Problem: at which share of S replaced by Se does the lattice parameter a of CaS (rock salt) reach 5.88 Å, within 0.01 Å? We answer this with PBEsol calculations in VASP. Calculations are available only at the following settings: 0, 25, 50, 75 and 100 %.

To start, we try 0 %, which gives 5.64 Å. Our first choice was an extreme setting, and it produced a value that is too low. Only one side of the range is left to search. Running 50 % gives 5.76 Å. From a linear estimate based on the last two results, the target lies near 100 %. At 100 %, the closest setting, the result is 5.88 Å. Here the result meets the target within the tolerance, and the search is complete after three runs.

Gathered in one place, the runs of this exercise are listed below in the sequence in which they were made.

| share replaced (%) | a (Å) |
|---|---|
| 0 | 5.64 |
| 50 | 5.76 |
| 100 | 5.88 |